We calculate the elastic constant C12 of 9 crystals that contain magnesium one by one with MACE-MPA-0 in MACE until one reaches 28 GPa within 3 GPa.

The following table shows the formation energy of each candidate, taken from earlier calculations.

| candidate | structure | formation energy (eV/atom) |
|---|---|---|
| Mg2Co3Cu3C2 | P-4m2 | 0.10 |
| Mg2Zn2Te3Se | R3m | -0.72 |
| CaMgPt3O8 | R3m | -1.42 |
| BaMg2Sb2 | P-3m1 | -0.77 |
| Mg3CuO4 | Pm-3m | -2.29 |
| Mg4Bi2O | I4/mmm | -0.89 |
| Mg4SiPbO8 | F-43m | -2.44 |
| MgZn3O4 | P3m1 | -1.87 |
| PrMgCd2 | Heusler | -0.34 |

The choice follows a trend from earlier results for crystals that contain magnesium: where the formation energy is higher, the elastic constant C12 is mostly lower.

The first candidate is Mg3CuO4, and its elastic constant C12 comes out as 108 GPa. To bring the result down, we take a crystal with a higher formation energy, namely Mg2Zn2Te3Se at -0.72 eV/atom. Its result is 31 GPa. This crystal meets the target of 28 GPa, and the search stops.